Which biaxial strain in the (001) plane gives NbSi2 (Cmcm) a density of 5.395 g/cm³, to within 0.010 g/cm³? This is determined by calculations with HSE06 in the unnamed code. The available settings are -1.2, 0, +1.2 and +2.4 %, and runs at any other setting are not possible.

Starting at +1.2 % gives 5.477 g/cm³. The search moves to +2.4 %, because the value is too high and stretching a crystal usually lowers its density. At +2.4 % the result is 5.389 g/cm³. This matches the target within tolerance. Two runs in total.